Our goal is a volume per atom of 48.824 Å³ for CsSnI3 (cubic perovskite), within 0.020 Å³, and the setting we can change is the strain along [111] under uniaxial stress. We find it by running r2SCAN calculations in VASP 6.6.1. The settings available to us are limited to -1.2, 0, +1.2 and +2.4 %, so the search has to stay within these values.

We begin at 0 %. This first run gives 48.670 Å³. Let us use what we know from physics. The current value is too low, and stretching a crystal usually gives it more volume. That points us toward +2.4 %, and the calculation gives 48.986 Å³. A linear estimate from the last two runs puts the target at about +1.2 %. The nearest setting we can use is +1.2 %, which gives 48.827 Å³. This is within the tolerance, so we stop. In total the search needed three runs.